Among 16 crystals of space group Fmm2, we look for a band gap of 2.103 eV, give or take 0.100 eV. The candidates are calculated one after another using HSE06@PBE in GPAW 26.7.0. The geometries used here come from an earlier relaxation with PBE. Here are the candidates together with their known mean atomic mass.

\begin{tabular}{lr}
\hline
candidate & mean atomic mass (u) \\
\hline
MgZnCd2Se2S2 & 67 \\
Cd3Br3ClF2 & 72 \\
Al8Bi2Sb3As3 & 76 \\
AlGaIn2P4 & 56 \\
Al2Ga2AsP3 & 45 \\
Li3PSe2S2 & 34 \\
Cs2Au2I3Br3 & 128 \\
AlGaIn2N4 & 48 \\
AlGa3Sb2P2 & 68 \\
AlGaIn2As4 & 78 \\
Cs2Au2I5Br & 137 \\
Al3GaAs2P2 & 45 \\
Si3GeO8 & 24 \\
SiSnSe4 & 77 \\
Al3GaSb2As2 & 68 \\
Zn4Cd4TeSeS6 & 69 \\
\hline
\end{tabular}

Earlier results give us a hint for crystals of space group Fmm2. Those whose mean atomic mass is higher mostly have a band gap that is smaller, so we pick candidates with that in mind.

The first candidate is Cs2Au2I3Br3, with a band gap of 1.032 eV. The value falls short, so we look for a lower mean atomic mass. SiSnSe4 has 77 u and gives 1.811 eV. The last two results, joined by a straight line, call for a mean atomic mass of about 58 u. We take AlGaIn2P4, the nearest remaining match at 56 u, and get 1.975 eV. We need to go up, so we try a lower mean atomic mass: AlGaIn2N4 at 48 u, which gives 1.716 eV. With AlGaIn2N4, the result went the wrong way, so the mean atomic mass clearly is not the whole story. We keep searching. Since the result is below the target, we pick a crystal with a lower mean atomic mass, namely Al2Ga2AsP3 (45 u). It gives 2.161 eV. That lies close enough to 2.103 eV, so this is the crystal the search was meant to find.